# Finding the strain along [001] under uniaxial stress that gives LiF (rock salt) a chosen minimum direct gap

We look for the strain along [001] under uniaxial stress at which LiF (rock salt) has a minimum direct gap of 10.454 eV, within 0.010 eV, using r2SCAN in VASP. Only the settings 0, +1, +2 and +3 % are available for runs.

The search begins with a run at 0 %, which gives 10.664 eV. Starting from an extreme setting gave a value that is too high. That leaves settings on one side only, and the next run, with +2 %, gives 10.525 eV. From the last two runs, a linear estimate places the target at about +3.0 %. At +3 %, the nearest available setting, we obtain 10.448 eV. That meets the target: at +3 %, the result is 10.448 eV, after three runs in all.

All of the runs mentioned so far are collected below in the order they were made.

```
strain (%)	minimum direct gap (eV)
0	10.664
2	10.525
3	10.448
```